At which thickness of a film with (001) faces does the minimum direct gap of BaI2 (Pnma) come to 3.56 eV, within 0.04 eV? We answer this with PBE runs in VASP. We can run the calculations only at 5.4, 10.8, 16.3 and 21.7 Å.

Starting point 16.3 Å. Result: 3.72 eV.

That is too high, and one run does not show which way to go. A second run at 5.4 Å gives 4.32 eV.

After a step the wrong way, we try the other side at 21.7 Å, which gives 3.57 eV.

That is within the tolerance. The search takes three runs in total.